## Tuning the minimum optical phonon frequency of LaRu3Si2 (P6/mmm) by strain along [0001] under uniaxial stress

The question is at which strain along [0001] under uniaxial stress the minimum optical phonon frequency of LaRu3Si2 (P6/mmm) reaches 56.0 cm⁻¹, within 0.4 cm⁻¹. Calculations with MACE-MPA-0 in MACE answer it. The permitted settings are -3, -1.5, 0, +1.5 and +3 %. Runs at other settings are not possible.

Starting at 0 % gives a value of 63.1 cm⁻¹. The target is lower. With one run only, the way to go is unclear. The next run is at -3 %. It gives 64.8 cm⁻¹.

The last step went the wrong way. The next run is on the other side, at +1.5 %. It gives 59.3 cm⁻¹. Drawing a straight line through the last two results gives about +4.2 %. The closest setting available is +3 %. It yields 56.1 cm⁻¹. The tolerance is met. The search is complete after four runs.